**Identifying a crystal with a specified Young's modulus among crystals of space group Aem2**

The task is to identify, among 10 crystals of space group Aem2, one with a Young's modulus of 277 GPa within 10 GPa. Calculations with PET-OMat-S in UPET are carried out for one candidate at a time.

The candidates and their mean nearest-neighbour distances, as known from earlier calculations, are summarised below.

```
candidate      mean nearest-neighbour distance (Å)
TiZnCu2Se2S2                                  2.32
CoNiB                                         2.12
Zn4TeSe2S                                     2.46
CdAg2SiTe4                                    2.67
MgCdHg2Te3S                                   2.70
Al2GaBN4                                      1.74
BeCu2SnSe4                                    2.33
GaInAg2Te4                                    2.73
CdAg2SnTe2Se2                                 2.69
CdAg2SnSe4                                    2.60
```

Among crystals of space group Aem2, earlier results indicate that a larger mean nearest-neighbour distance mostly goes with a lower Young's modulus. The selection of candidates is guided accordingly.

1. The search started from TiZnCu2Se2S2, for which the calculated Young's modulus is 46 GPa.
2. As the value is too low, the search moved to a smaller mean nearest-neighbour distance, taking Al2GaBN4 (1.74 Å). The outcome was 358 GPa.
3. The result lies above the target. Accordingly, CoNiB was selected, whose mean nearest-neighbour distance of 2.12 Å is larger. Its calculation yielded 281 GPa.

The result matches the target of 277 GPa, so this is the crystal that was looked for.